We calculate the elastic constant C44 of 9 crystals of space group I4_1/a that contain oxygen one by one with PET-OMAD-S in UPET 0.3.1 until one reaches 26 GPa within 1 GPa. Previous calculations already determine the mean nearest-neighbour distance for every candidate, which the table summarises.

| candidate | mean nearest-neighbour distance (Å) |
|---|---|
| BiVO4 | 1.84 |
| BiAsO4 | 1.85 |
| ZrGeO4 | 1.84 |
| BiPO4 | 1.70 |
| BaWO4 | 1.95 |
| NaReO4 | 1.87 |
| CaMoO4 | 1.89 |
| BiSbO4 | 2.00 |
| VAlO4 | 1.74 |

The choice follows a trend from earlier results for crystals of space group I4_1/a that contain oxygen: where the mean nearest-neighbour distance is larger, the elastic constant C44 is mostly lower.

We calculate BiVO4 first and obtain 46 GPa.

The value exceeds the target, so we move to BaWO4, whose mean nearest-neighbour distance of 1.95 Å is larger. It gives 26 GPa.

The result matches the target within the tolerance, which identifies this crystal as the one sought.